To find the biaxial strain in the (001) plane at which Al2Ru (Fddd) has a density of 6.005 g/cm³ (within 0.020 g/cm³), I ran a series of optB86b-vdW calculations in VASP. Calculations can only be run at the following settings: -2, -1, 0, +1 and +2 %.

At 0 %, the calculation gives 6.181 g/cm³. Because stretching a crystal usually lowers its density, and the current value is too high, the appropriate next step is +1 %. The run there gives 6.090 g/cm³. A straight line through the last two runs reaches the target at about +1.9 %. The nearest available setting is +2 %, which gave 6.002 g/cm³. This meets the target within the tolerance. The search is complete after three runs.